The target is a Fermi velocity of 5.8 ×10⁵ m/s, within 0.3 ×10⁵ m/s. There are 12 crystals that contain magnesium to choose from. Each is calculated in turn with rSCAN in GPAW.

We start from known values of the mean nearest-neighbour distance. Earlier calculations give them for all candidates, as listed below.

| candidate | mean nearest-neighbour distance (Å) |
|---|---|
| Mg2AgGe (F-43m) | 2.9152 |
| Mg2AuGe (F-43m) | 2.8937 |
| Mg2CuGe (F-43m) | 2.8085 |
| SrMg3 (Fm-3m) | 3.3321 |
| YMg (CsCl type) | 3.3009 |
| MgAg (CsCl type) | 2.8642 |
| YMg3 (Fm-3m) | 3.1654 |
| MgAl (Fd-3m) | 2.9100 |
| Mg2Pt (antifluorite) | 2.7005 |
| LaMg3 (Fm-3m) | 3.2491 |
| LaMg (CsCl type) | 3.4483 |
| CaMg3 (Fm-3m) | 3.2355 |

We choose candidates using a trend in earlier results for crystals that contain magnesium. In these, the Fermi velocity is mostly lower when the mean nearest-neighbour distance is larger.

For LaMg, the first candidate, the calculated Fermi velocity is 3.5 ×10⁵ m/s. The value falls short of the target. CaMg3, whose mean nearest-neighbour distance is smaller at 3.2355 Å, is calculated next. It gives 6.8 ×10⁵ m/s. Joining the last two results by a straight line points to a mean nearest-neighbour distance near 3.3000 Å. YMg is nearest among those left, with 3.3009 Å, and gives 3.4 ×10⁵ m/s. By a linear estimate, the target needs a mean nearest-neighbour distance of about 3.2547 Å. Among the remaining crystals, LaMg3 is closest at 3.2491 Å. Its result is 6.1 ×10⁵ m/s. The value fits the target within the tolerance. The search ends after four runs.